Which shear strain between [100] and [001] gives Al2Rh (P4/mmm) the wanted Fermi velocity?

Here I looked for the shear strain between [100] and [001] that gives Al2Rh (P4/mmm) a Fermi velocity of 7.175 ×10⁵ m/s, allowing a deviation of 0.007 ×10⁵ m/s. All runs used PBE in FLEUR MaX-R8.1. One thing to be aware of is that the setting cannot be varied freely. Runs are possible at 0, +2.25, +4.5 and +6.75 % and at no other values.

I started at 0 %, which gives 7.201 ×10⁵ m/s. Starting at an extreme setting has a useful consequence here: the value was too high, so every remaining candidate lies on the same side. The next run used +4.5 % and returned 7.119 ×10⁵ m/s. Drawing a straight line through the last two results puts the target at roughly +1.4 %. The closest setting I could use is +2.25 %, and it gives 7.172 ×10⁵ m/s. This is close enough to the target of 7.175 ×10⁵ m/s, and the search ends after three runs.